# Screening crystals of space group P-43m for a set elastic constant C44

This search runs through 9 crystals of space group P-43m, one PET-OMat-S calculation in UPET at a time, until an elastic constant C44 of 53.2 GPa, within 1.0 GPa, turns up.

Each candidate's volume per atom comes from earlier calculations and appears in the table below.

```
candidate,volume per atom (Å³)
RbK3Na4Se4,34.038
Si3As4,22.089
CrReO4,14.686
MgBe3Te4,25.586
MgZn3Te4,30.800
Y3BePS4,22.716
Al3BAs4,20.960
AlIn3P4,24.860
GaIn3N4,14.912
```

The search draws on a trend in earlier results for crystals of space group P-43m. Those with a larger volume per atom mostly show a lower elastic constant C44.

For MgBe3Te4, the first candidate, the calculation returns 31.1 GPa.

To raise the value, we try Al3BAs4, with a volume per atom of 20.960 Å³, which is smaller. It returns 60.6 GPa.

The last two results, joined by a straight line, suggest a volume per atom of about 22.120 Å³. Among those left, Si3As4 (22.089 Å³) fits best. Its result is 53.2 GPa.

The result meets the target of 53.2 GPa, so this crystal is the answer.